**Search over strain along [0001] under uniaxial stress for a target transverse strain of TiTaCo9W (P3m1)**

Calculations with PBEsol in VASP were used to find at which strain along [0001] under uniaxial stress the transverse strain of TiTaCo9W (P3m1) came to 0.56 %, within 0.05 %. No runs were possible at settings other than -2.4, -1.2, +1.2 and +2.4 %.

A first run was made at -1.2 %, giving 0.26 %. At this point the result was too low. It is known that a crystal that is stretched in one direction usually shrinks across it, so the search moved to -2.4 %. This gave 0.54 %. This met the target: at -2.4 % the value was 0.54 %, after two runs in all.